**Point defects in crystals that contain gallium with a desired change in volume per atom**

Using VASP with PBE+D3(BJ), we screen 8 point defects in crystals that contain gallium one by one for a change in volume per atom of -0.657 % within 0.090 %.

From earlier calculations, the candidates have the following distances to the site's neighbours:

```
candidate    crystal structure                                                             defect  mean distance to neighbours (Å)
Ga4Se3S                   P3m1                                                            16.7% I                             2.89
GaIn7Se8                    Pm                                                            6.25% P                             2.51
GaInTeSe                   R3m  N-doped, +1% biaxial strain in the (0001) plane, cell of 28 atoms                             1.96
Ga4TeSe2S                 P3m1                                         Bi-doped, cell of 32 atoms                             2.73
Ga2In2TeSe3               P3m1                                                            8.33% P                             2.51
GaSe                  P6_3/mmc                                         Si-doped, cell of 32 atoms                             2.39
GaIn3TeSe3                P3m1                                         Bi-doped, cell of 32 atoms                             2.93
GaGeTe                    R-3m                                                           12.5% As                             2.45
```

Among point defects in crystals that contain gallium, a larger distance to the site's neighbours has mostly gone with a larger change in volume per atom in earlier results, and this guides the search.

We start with N-doped GaInTeSe, whose change in volume per atom comes out as -2.464 %.

This is too low, so a crystal with a larger distance to the site's neighbours follows: Si-doped GaSe (2.39 Å), giving -0.671 %.

With this result, the crystal matching -0.657 % is found.